Which of 13 crystals that contain silver has a maximum zone-centre phonon frequency without LO shift of 147.22 cm⁻¹, within 10.00 cm⁻¹? The maximum zone-centre phonon frequency without LO shift is calculated for one candidate at a time with MACE-MPA-0 in MACE 0.3.16.

The following table gives the mean atomic mass, which is known for all candidates.

```
candidate	structure	mean atomic mass (u)
TiAgRhRu	F-43m	89.93
HfAg5Sn2	Pmm2	119.41
Nb2AgRu	P4/mmm	98.69
Ti2GaAgO6	P4/mmm	36.93
NiAg2Hg	C2/m	118.76
Hf4Al6AgAu	C2/m	98.39
LiAgPtSn	F-43m	107.15
AgAuSb3	C2	134.02
YAg	CsCl type	98.39
NaCdAgSiS4	I-4	49.95
Ga2Co3Ag3	Pmmm	79.98
TlAgTe	P4/nmm	146.62
Mg2Ag2CO	R3m	48.73
```

For crystals that contain silver, earlier results indicate that the maximum zone-centre phonon frequency without LO shift is mostly lower when the mean atomic mass is higher. The search makes use of this. We start with Hf4Al6AgAu, which gives 407.78 cm⁻¹. The result lies above the target. Moving to a higher mean atomic mass, we calculate AgAuSb3 (mean atomic mass 134.02 u) and find 130.01 cm⁻¹. A straight line through the last two results puts the target at a mean atomic mass of about 131.81 u. Of the crystals left, HfAg5Sn2 comes nearest, with 119.41 u, and gives 148.19 cm⁻¹. This crystal matches the target of 147.22 cm⁻¹ within the tolerance and is the one that was looked for.